We determine the thickness of a film with (001) faces at which BeO (P4_2/mnm) has an electron affinity of 1.192 eV. The tolerance is 0.004 eV. Calculations use HSE06@PBE as implemented in GPAW. All structures had been relaxed with r2SCAN before these calculations. Calculations are available only at 5.4, 8.1, 10.8 and 13.4 Å.

The first run, at 5.4 Å, gives 1.384 eV.

Starting from the end of the range gives a value that exceeds the target. All remaining settings lie on one side. The next choice is 8.1 Å, giving 1.251 eV.

The direction is correct and the distance is not yet sufficient. A run at 10.8 Å returns 1.201 eV.

The last step went the right way but not far enough. We continue to 13.4 Å. It gives 1.191 eV.

It matches 1.192 eV within the tolerance. The search ends after four runs.